## A crystal with a given maximum zone-centre phonon frequency without LO shift among crystals that contain hafnium

This section looks for a maximum zone-centre phonon frequency without LO shift of 219.84 cm⁻¹ among 10 crystals that contain hafnium, with a tolerance of 20.00 cm⁻¹. Calculations use MACE-MPA-0 in MACE 0.3.16 and are done one by one.

For each candidate, the volume per atom from earlier calculations is shown in the table.

```
candidate      structure  volume per atom (Å³)
ZrHfSiGeS8           I-4                 19.02
HfCdSi2O7             C2                 12.61
Hf4ZnPbC2          P-6m2                 17.15
HfTiCrN3            P3m1                  9.78
Zr2HfTiSi4            Pm                 16.78
HfZn3SnO7           I4mm                 13.06
HfTa2WC4             R3m                 11.22
Zr3Hf2S10         I4/mmm                 20.36
ZrHf2GeSe8           R3m                 22.13
NaLiLa2Hf4O12         P1                 13.27
```

Among crystals that contain hafnium, earlier results link a larger volume per atom to a lower maximum zone-centre phonon frequency without LO shift in most cases. We use this to choose.

First candidate: NaLiLa2Hf4O12. Result: 764.81 cm⁻¹. To bring the value down, a crystal with a larger volume per atom is chosen. This is ZrHf2GeSe8 (22.13 Å³), which gives 215.21 cm⁻¹. That is within the tolerance, so this crystal is the one sought. The search took two runs.